AlGa4As3P2 (R3m): vary biaxial strain in the (0001) plane until the in-plane stress is 1.8 GPa (tolerance 0.2 GPa). Calculated with LDA using VASP. Runs are available only at -1, -0.5, +0.5 and +1 %.

The first calculation, at -1 %, gives -1.9 GPa.

-0.5 % was chosen next because more stretching needs more tensile stress and the value so far is too low. It gives -0.9 GPa.

A line through the last two results gives about +0.85 %. Nearest setting is +1 %, result 1.8 GPa.

That meets the tolerance. No further runs needed.